Calculations with SevenNet-0 in SevenNet 0.13.0 are used to find the share of W replaced by Mn that gives W (bcc) a mean nearest-neighbour distance of 2.49 Å, with a tolerance of 0.02 Å. Runs are available at 0, 25, 50, 75 and 100 % and at no intermediate or further settings.

The first run, at 0 %, gives 2.76 Å. With the first run at the edge of the range giving too high a value, the search could only move in one direction. 25 % was therefore used next and gave 2.71 Å.

The last step went in the right direction but not far enough, so the next run is at 75 %. It gives 2.53 Å. The change was in the right direction but too small. Going further, to 100 %, gives 2.43 Å. No available setting meets the target. The neighbouring settings 75 % and 100 % give results on either side of 2.49 Å, both outside the tolerance. 75 % comes closest with 2.53 Å, and linear interpolation places the target at about 85 %.